## Finding the pressure that gives Sr2HfNbO6 (P4/mmm) a chosen lattice parameter a

At what pressure does the lattice parameter a of Sr2HfNbO6 (P4/mmm) reach 4.1200 Å, within 0.0030 Å? Calculations with SevenNet-0 in SevenNet 0.13.0 answer this. Calculations can be done for 0, 3, 6 and 9 GPa and for no other setting.

Start at 6 GPa. This gives 4.0700 Å. So far the result is too low. We know that pressure usually shortens the lattice parameters. That points to 3 GPa, which gives 4.0927 Å.

A straight line through the last two runs reaches the target near -0.6 GPa. The nearest available setting is 0 GPa, which gives 4.1179 Å. This meets the target, 4.1200 Å, within the tolerance. The search took three runs.